**Screening crystals of space group P-3m1 for a target maximum zone-centre phonon frequency without LO shift**

To find which of 10 crystals of space group P-3m1 has a maximum zone-centre phonon frequency without LO shift of 359 cm⁻¹ within 30 cm⁻¹, candidates are calculated one at a time with PBEsol in Quantum ESPRESSO 7.5.

The following values of mean nearest-neighbour distance come from earlier calculations on the candidates.

```
candidate	mean nearest-neighbour distance (Å)
BaSr2O3	2.6070
Ca2MgO3	2.2774
Ba2CaF6	2.4766
SrCa2Te3	3.1792
CrMoN2	2.0515
AlGa2InO6	1.9606
Na2PdC2	1.9526
BaCd2As2	2.8397
BaLi2MgP2O8	1.7143
La2SeO2	2.5341
```

In earlier results for crystals of space group P-3m1, mean nearest-neighbour distance and maximum zone-centre phonon frequency without LO shift have mostly moved in opposite directions, a larger mean nearest-neighbour distance going with a lower maximum zone-centre phonon frequency without LO shift. This helps decide which candidate to try.

The first candidate is AlGa2InO6, with a maximum zone-centre phonon frequency without LO shift of 677 cm⁻¹. Too high, so Ca2MgO3 is tried next, with a larger mean nearest-neighbour distance of 2.2774 Å. Its result is 556 cm⁻¹. A straight line through the last two results puts the target at a mean nearest-neighbour distance of about 2.7932 Å. Among the crystals left, BaCd2As2 comes nearest, at 2.8397 Å, and gives 166 cm⁻¹. By a linear estimate from the last two results, the target lies near a mean nearest-neighbour distance of 2.5614 Å. The closest remaining candidate is La2SeO2 (2.5341 Å), which gives 387 cm⁻¹. This is the crystal the search was looking for, found after four runs.